CuPtSn2 (P-3m1): finding the right biaxial strain in the (0001) plane for a target density

What biaxial strain in the (0001) plane puts the density of CuPtSn2 (P-3m1) at 10.506 g/cm³? Within 0.020 g/cm³ is good enough. We try settings one by one with PBEsol in VASP. Runs are possible at -1.6, -0.8, 0, +0.8 and +1.6 %. That's the full list.

First run: -0.8 %. Result: 10.803 g/cm³. Our value is too high. Because stretching a crystal usually lowers its density, the next step is +0.8 %. It gives 10.610 g/cm³. Put a straight line through those two points. The target sits at roughly +1.66 %. We run +1.6 %, the nearest setting, and get 10.503 g/cm³. That is inside the tolerance. We end the search after three runs.